Using LDA in CP2K, we look for the biaxial strain in the (0001) plane at which MoSeS (P-3m1) has a band gap of 0.235 eV, give or take 0.030 eV. For the structures, we relied on a prior relaxation with r2SCAN+D3(BJ). Calculations are only available at the following settings: -1.6, -0.8, 0, +0.8 and +1.6 %.

At 0 %, the first run gives 0.558 eV. This is above the target, and one point is not enough to show which way to move. A second run at −0.8 % gives 0.728 eV. A linear estimate based on the last two runs gives about +1.52 %. The closest available choice is +1.6 %, which yields 0.248 eV. This meets the target of 0.235 eV within the tolerance, so no further runs are needed.

The table below lists every run from this section in the order it was carried out.

\begin{tabular}{lr}
\hline
strain (\%) & band gap (eV) \\
\hline
0 & 0.558 \\
-0.8 & 0.728 \\
1.6 & 0.248 \\
\hline
\end{tabular}